Locating a wanted Fermi velocity among crystals that contain lithium

I ask which of 11 crystals that contain lithium has a Fermi velocity of 7.9 ×10⁵ m/s, within 0.3 ×10⁵ m/s, and calculate the Fermi velocity for one candidate at a time with PBE in ABINIT.

Earlier calculations give the following values of mean nearest-neighbour distance for the candidates.

```
candidate           mean nearest-neighbour distance (Å)
LiCoO2 (P4/mmm)                                   1.886
LiAl3 (Cu3Au type)                                2.845
LiMg (CsCl type)                                  2.973
LiCuF2 (P4/mmm)                                   2.067
LiAu (CsCl type)                                  2.705
LiAu (NiAs type)                                  2.692
LiMgPdSn (F-43m)                                  2.824
LiPd3 (Cu3Au type)                                2.748
LiMgAuSn (F-43m)                                  2.904
LiAg2Sn (Heusler)                                 2.896
LiAg2 (P-3m1)                                     2.779
```

For crystals that contain lithium, earlier results show that a higher Fermi velocity mostly comes with a larger mean nearest-neighbour distance. This guides my choice among the candidates.

LiCoO2 comes first and gives 3.0 ×10⁵ m/s. The value falls short of the target. Next comes LiCuF2, with a larger mean nearest-neighbour distance of 2.067 Å, and it gives 2.0 ×10⁵ m/s. Contrary to the rule of thumb, LiCuF2 lands further from the target. The mean nearest-neighbour distance evidently does not decide everything, and the search goes on. Since the result lies below the target, I choose a candidate with a larger mean nearest-neighbour distance. It is LiAu (NiAs type) (2.692 Å), and the result is 7.9 ×10⁵ m/s. The search is complete after three runs, since this is the crystal sought.